Which of 8 crystals of space group I222 has a formation energy of −2.8664 eV/atom, within 0.1000 eV/atom? We calculate the formation energy for one candidate at a time with PBEsol in GPAW 26.7.0.

The mean atomic mass needs no new calculation. Its values for all candidates are:

```
candidate      mean atomic mass (u)
GaInS2                           62
AlGaIn2Te4                      105
ZrHf4SnO12                       62
BaTiAg2Se4                       90
Li2VSe2                          45
Na4ZnCdS4                        40
GaInSe2                          86
Hf2Ti4SiGeO16                    38
```

Earlier results for crystals of space group I222 show that those with a higher mean atomic mass mostly have a higher formation energy. This guides the choice of the next candidate.

1. For AlGaIn2Te4, the first candidate, the calculation gives −0.1541 eV/atom.
2. The result exceeds the target. We pick a crystal with a lower mean atomic mass, Na4ZnCdS4 at 40 u, and obtain −0.9447 eV/atom.
3. We need a lower value and therefore a lower mean atomic mass. The next candidate, Hf2Ti4SiGeO16 (38 u), yields −2.9328 eV/atom.

This is the crystal the search was looking for.